Screening crystals of space group P4/mmm that contain oxygen for a specified band gap

The question considered is which of 9 crystals of space group P4/mmm that contain oxygen reaches a band gap of 3.62 eV, with a tolerance of 0.06 eV. The band gap is computed candidate by candidate, with B3LYP in the unnamed plane-wave code. Structural relaxation was carried out separately, with PBE, before the properties were computed. The candidates and their known mean atomic mass are as follows.

| candidate | mean atomic mass (u) |
|---|---|
| NaSr2Ta3O10 | 56 |
| Ba2NaTa3O10 | 63 |
| NaMg2Ta3O10 | 48 |
| NaCa2Ta3O10 | 50 |
| NaTa3Zn2O10 | 54 |
| SrTi2PbO6 | 49 |
| CaHf2PbO6 | 70 |
| CaTi2PbO6 | 44 |
| BaCaHf2O6 | 63 |

For crystals of space group P4/mmm that contain oxygen, earlier results indicate that mean atomic mass and band gap mostly rise together. Candidates with a higher mean atomic mass are therefore expected to have a larger band gap.

1. Calculated first, NaCa2Ta3O10 has a band gap of 4.01 eV.
2. As the result exceeds the target, the next candidate should have a lower mean atomic mass. NaMg2Ta3O10, with 48 u, yields 3.33 eV.
3. The straight line through the two most recent results reaches the target at a mean atomic mass of about 49 u. SrTi2PbO6, whose mean atomic mass of 49 u is nearest, yields 3.62 eV.

This value lies within the tolerance, which identifies the crystal sought. The search stops after three runs.